## Volume per atom of PbSe (rock salt) as a function of share of Pb replaced by Mg

Target: a volume per atom of 20.41 Å³ for PbSe (rock salt), within 0.40 Å³. Setting: share of Pb replaced by Mg. Method: PBEsol in Quantum ESPRESSO 7.5. For this, the options are 0, 25, 50, 75 and 100 %, with nothing outside that list.

At 50 %, the first result is 24.97 Å³. This is too high, and the right direction is not yet known. At 25 %, the second run gives 26.77 Å³. That step went the wrong way. At 100 %, on the other side, the result is 20.24 Å³. That falls within tolerance, which finishes the search in three runs.